Finding a target effective electron mass among crystals of three elements

Among 12 crystals of three elements, we look for one whose effective electron mass equals 0.209 mₑ within 0.010 mₑ. GPAW calculates the effective electron mass at the PBE+D3 level for one candidate at a time. A prior PBEsol relaxation fixes the structures used here.

Earlier calculations supply the minimum direct gap for every candidate. The table collects these values.

| candidate | minimum direct gap (eV) |
|---|---|
| CaZn2P2 (P-3m1) | 1.10 |
| Ca4Sb2O (I4/mmm) | 1.16 |
| CaCd2P2 (P-3m1) | 1.00 |
| MgCdTe2 (R3m) | 1.37 |
| Ge3N2O3 (Cmc2_1) | 1.37 |
| ZnCdTe2 (R3m) | 0.84 |
| B2SbAs (R3m) | 1.45 |
| SiSnS4 (C2) | 1.67 |
| MgZnSe2 (R3m) | 1.67 |
| Mg3H2Cl4 (I4/mmm) | 3.82 |
| Ca2SbCl (P3m1) | 1.47 |
| Ca3AsCl3 (Pm-3m) | 1.76 |

The choice draws on earlier results for crystals of three elements: where the minimum direct gap is larger, the effective electron mass is mostly larger as well.

Starting with Ca2SbCl, we obtain 0.355 mₑ. The result exceeds the target. We move to a smaller minimum direct gap and take ZnCdTe2 (0.84 eV), which yields 0.079 mₑ. The linear estimate from the last two results points to a minimum direct gap near 1.14 eV. We take Ca4Sb2O (1.16 eV), the nearest of those left, and get 0.216 mₑ. This crystal fits the target of 0.209 mₑ, and the search stops here.